The task was to determine the biaxial strain in the (001) plane that brings the mean nearest-neighbour distance of LiZnP (half-Heusler) to 2.503 Å within 0.002 Å. I used PBE in VASP for this. Runs are possible only at the following settings: -2, -1, 0, +1 and +2 %.

At 0 %, the first calculation gave 2.490 Å. With the result too low, I relied on the fact that stretching a crystal usually moves its atoms apart. That points towards +2 %, which gave 2.515 Å. A linear estimate from the last two runs places the target at about +1.0 %. I ran the nearest available setting, +1 %, and obtained 2.502 Å. As this is within the tolerance, no further runs were needed. The search took three runs in total.